### Screening crystals of space group Cm that contain nitrogen by band gap

Which of 11 crystals of space group Cm that contain nitrogen has a band gap of 0.47 eV, within 0.08 eV? The band gap is calculated with PBE in CP2K 2026.2, one candidate at a time. Structures were not relaxed with the method used here but earlier, with PBEsol.

Below, the known mean atomic mass of each candidate is listed:

```
candidate     mean atomic mass (u)
CaInTlN2                      77.5
YSc4Al2N7                     30.1
HfSi2GePb2N8                  59.6
CaGaTlN2                      68.4
CaAlTlN2                      59.9
YAl3N4                        28.2
TiNbCN                        41.7
Ga2AsN                        57.1
Ta5WN6                        97.7
Al3Ga2InN6                    34.9
Y2ScAlGaN5                    39.0
```

To pick the next candidate, we use a trend seen in earlier results for crystals of space group Cm that contain nitrogen: a higher mean atomic mass mostly comes with a smaller band gap.

We start with HfSi2GePb2N8. Its band gap comes out as 0.15 eV. The result is too low, so the search moves to a lower mean atomic mass. For Ga2AsN, with 57.1 u, the value is 0.43 eV. The search among the candidates therefore ends with this crystal, whose result lies within the tolerance.